The target was a band gap of 1.853 eV, within 0.090 eV, among 12 crystals that contain sulfur. Each candidate was calculated separately with HSE06@PBE in GPAW 26.7.0. The geometries used here came from an earlier relaxation with PBEsol. The table below gave the known mean atomic mass of each candidate.

```
candidate          mean atomic mass (u)
Sr4S3O (Pm-3m)                     57.8
ZrHfS4 (P2_1/m)                    66.3
PbS2O5 (P2_1/c)                    43.9
MgCd5S6 (P3m1)                     64.9
Pb2SeS (Imma)                     131.4
Cd4SeS3 (Pm)                       78.1
CdZnS2 (R3m)                       60.5
MgZn3S4 (P3m1)                     43.6
AlGaS3 (R32)                       38.6
Cd4Te2SeS (Pmm2)                  102.0
Zn6Te2SeS3 (Pmm2)                  68.6
K2PtS2 (Immm)                      67.5
```

For crystals that contain sulfur, earlier results showed that the band gap was mostly smaller where the mean atomic mass was higher. The search made use of this.

1. The first candidate was PbS2O5, with a band gap of 4.959 eV.
2. A result that high called for a higher mean atomic mass. The next candidate, Cd4Te2SeS, with a mean atomic mass of 102.0 u, gave 1.235 eV.
3. The result fell short of the target, and Cd4SeS3, whose mean atomic mass was 78.1 u, was chosen for its lower mean atomic mass. It gave 1.827 eV.

This crystal met the tolerance, and the search stopped after three runs.